**Which crystal to pick among crystals that contain selenium for a target minimum direct gap**

Which of 14 crystals that contain selenium has a minimum direct gap of 4.2 eV, within 0.1 eV? The minimum direct gap was calculated with PBE in CP2K, one candidate at a time. The geometries used here come from an earlier relaxation with PBEsol, not with the method that produced the tabulated values.

The table below gives the mean atomic mass of each candidate, which is known beforehand.

\begin{tabular}{lrr}
\hline
candidate & structure & mean atomic mass (u) \\
\hline
PdPtSe4 & P2\_1/c & 103 \\
ZnGa2Se2S2 & C2 & 61 \\
WSeO6 & P2\_1 & 45 \\
Li2WSnSe6 & R3 & 79 \\
Mg6ZnSe7 & R-3m & 55 \\
PbSeO3 & P2\_1/m & 67 \\
Cs2NbCuSe4 & Fddd & 92 \\
W3SeO12 & Pmm2 & 51 \\
ZnCdSe2 & R3m & 84 \\
MgPbSeS & R3m & 86 \\
Li2H2SeO5 & P2\_1 & 17 \\
NaLiCu2Se2 & Immm & 52 \\
CdSe & P6\_3mc & 96 \\
Cd4Te2SeS & Cm & 102 \\
\hline
\end{tabular}

Earlier data on crystals that contain selenium point the way here. Those with a higher mean atomic mass mostly show a smaller minimum direct gap.

1. Starting with ZnCdSe2, the calculated minimum direct gap is 0.7 eV.
2. Since the value is too low, the next candidate should have a lower mean atomic mass. That is Li2H2SeO5, at 17 u, and it yields 4.2 eV.

That matches the target of 4.2 eV, and the search ends with this crystal.